Screening of crystals that contain platinum by maximum zone-centre phonon frequency without LO shift

The question is which of 11 crystals that contain platinum has a maximum zone-centre phonon frequency without LO shift of 353 cm⁻¹, within 8 cm⁻¹. Candidates were calculated one after another with SevenNet-0 using SevenNet 0.13.0.

The candidates are listed below together with their mean nearest-neighbour distance, as determined in earlier calculations.

\begin{tabular}{lrr}
\hline
candidate & structure & mean nearest-neighbour distance (Å) \\
\hline
PtIrWMo & Pmm2 & 2.757 \\
Sc2PdPtBi2 & R3m & 2.809 \\
SrPt6B2 & P6/mmm & 2.269 \\
CuPt & R-3m & 2.669 \\
NiAg2Pt & P3m1 & 2.676 \\
PdPtSiGe & P2\_1/m & 2.469 \\
MnFeNi5Pt & Immm & 2.539 \\
CoPtSi & half-Heusler & 2.396 \\
Pt8Si7Ge & Pm & 2.433 \\
NiPdPtRu & Pmmm & 2.699 \\
Al3CuPt & P3m1 & 2.496 \\
\hline
\end{tabular}

Among crystals that contain platinum, a larger mean nearest-neighbour distance has been found in earlier results to go mostly with a lower maximum zone-centre phonon frequency without LO shift, and the choice of candidates was guided accordingly.

The first candidate is PdPtSiGe, whose maximum zone-centre phonon frequency without LO shift was calculated as 314 cm⁻¹.

As the value fell short of the target, CoPtSi, whose mean nearest-neighbour distance is smaller at 2.396 Å, was calculated next and gave 361 cm⁻¹.

This crystal was therefore identified as the one sought, after two runs.